The question addressed here is what biaxial strain in the (001) plane gives BaSrZrSnO6 (F-43m) a band gap of 4.48 eV, allowing a deviation of 0.03 eV. It is answered by calculations with RPBE in SIESTA 5.4.2. All calculations start from structures relaxed with PBEsol. Results can be obtained at -1.2, 0, +1.2 and +2.4 %, but not at intermediate or further settings.

The first run, at 0 %, gives 4.27 eV. The value is too low. To establish which way to move, a further run is made at +1.2 %, with the result 4.05 eV. A linear estimate from the last two results places the target near -1.1 %, so the next run is made at -1.2 %, yielding 4.46 eV. This agrees with the target of 4.48 eV within the tolerance, and the search ends after three runs.